One by one, 12 crystals of four elements are calculated with LDA in SIESTA 5.4.2, with the goal of finding an effective electron mass of 0.37 mₑ within 0.05 mₑ. The structures used here had previously been relaxed with PBEsol. Earlier calculations provide the band gap for all of the candidates, summarised in the table that follows.

```
candidate   structure  band gap (eV)
Ba2YInSe5      Cmc2_1            1.0
YSc2Ga3N6          Cm            0.8
NaLiAs2Se4         Cm            0.5
KLi3H8N4          I-4            2.1
AlGaHgO4          R3m            0.6
Li3Al2GaO6       C2/m            5.1
BaSc2ZrO6      Pmc2_1            3.2
KInP2S7            C2            1.9
YSc2InN4        I-4m2            0.6
YScInN3          Imm2            1.1
CaLi2PbO4       I-42m            1.6
Ga2SiGeO7          Cm            2.6
```

For crystals of four elements, earlier results indicate that the effective electron mass is mostly larger where the band gap is larger. This relation helps in choosing which candidate to try.

1. For KLi3H8N4, the first candidate, the calculated effective electron mass is 0.54 mₑ.
2. This is too high, so a crystal with a smaller band gap is chosen next: CaLi2PbO4, with a band gap of 1.6 eV. It gives 0.55 mₑ.
3. The result for CaLi2PbO4 moved away from the target, against the rule of thumb, so the band gap is evidently not all that matters. The search continues. Since the value is too high, we move to a crystal with a smaller band gap, namely Ba2YInSe5 at 1.0 eV. Its result is 0.19 mₑ.
4. A linear estimate from the last two results suggests a band gap near 1.3 eV. The closest remaining candidate is YScInN3, with 1.1 eV, which yields 0.37 mₑ.

Since this result falls within the tolerance, this is the crystal that was sought, found after four runs.